At which isotropic strain does the volume per atom of BN (wurtzite) reach 5.77 Å³, within 0.03 Å³? This is answered here by calculations with PBE in the unnamed code. For reference, the available settings are -3, -2.4, -1.8, -1.2, -0.6 and 0 %, and no others.

The search starts at 0 %, with a result of 5.97 Å³. It is known that a stretched lattice has more volume per atom. With the current value too high, the next setting to try is -1.8 %, which yields 5.65 Å³.

From the last two runs, a linear estimate gives roughly -1.13 %. The next run is at -1.2 %, the nearest available setting, with a result of 5.76 Å³. The value is now close enough to 5.77 Å³, and the search ends after three runs.